Which of 10 sheets that contain tellurium has a band gap of 1.04 eV, within 0.06 eV? We calculate the band gap one candidate at a time with PW91 in GPAW.

Earlier calculations provide the mean nearest-neighbour distance of each candidate, listed below.

```
candidate	mean nearest-neighbour distance (Å)
ScInTeSe2	2.775
ScSbTeSe2	2.823
Ge6TeS5	2.452
GaTe	2.584
WTeSe	2.618
WTe2	2.737
Ga2TeS	2.458
Ti2Te3S	2.607
HfTe2	2.896
Mo2Te3S	2.573
```

Among sheets that contain tellurium, a larger mean nearest-neighbour distance mostly goes with a smaller band gap, according to earlier results. The search uses this to pick candidates. Our first calculation, for Ge6TeS5, yields a band gap of 1.18 eV. The last value lies above the target, so the next candidate needs a larger mean nearest-neighbour distance. We choose Ga2TeS (2.458 Å), which gives 1.48 eV. For Ga2TeS, the value moves the wrong way despite its mean nearest-neighbour distance. So mean nearest-neighbour distance is not the only factor, and the search continues. To bring the value down, we take GaTe, a crystal with a larger mean nearest-neighbour distance of 2.584 Å. The result is 1.43 eV. We are above the target and move to a larger mean nearest-neighbour distance: WTe2, at 2.737 Å, yields 1.05 eV. This is the crystal in question, and the search ends after four runs.